Selecting from crystals of space group F-43m by lattice parameter a

The aim was to find, among 10 crystals of space group F-43m, a crystal with a lattice parameter a of 8.18 Å within 0.03 Å. Calculations used PBE+U in the unnamed plane-wave code, one candidate after another. For each candidate, the table gives the known mean atomic mass.

| candidate | mean atomic mass (u) |
|---|---|
| SiGeO4 | 27.5 |
| TiSiO4 | 23.3 |
| SnSiO4 | 35.1 |
| BaSrZrTiO6 | 46.0 |
| TiGeO4 | 30.7 |
| CaYMg4 | 37.7 |
| CaLaMg4 | 46.0 |
| GeSnO4 | 42.6 |
| ZrSiO4 | 30.6 |
| HfGeO4 | 52.5 |

Earlier results for crystals of space group F-43m show that those with a higher mean atomic mass mostly have a larger lattice parameter a. We used this to guide the choice. We began with CaYMg4, which gives 8.65 Å. The value is too high. The next candidate, TiSiO4, has a lower mean atomic mass of 23.3 u and gives 7.96 Å. A linear estimate places the target near a mean atomic mass of 27.9 u. The closest remaining candidate is SiGeO4, with 27.5 u, which gives 7.73 Å. SiGeO4 does not follow the rule of thumb, since its result lies further from the target. The mean atomic mass is not the only factor. To raise the result, we chose SnSiO4, whose mean atomic mass is higher (35.1 u). This gives 8.18 Å. SnSiO4 meets the target with 8.18 Å, after four runs.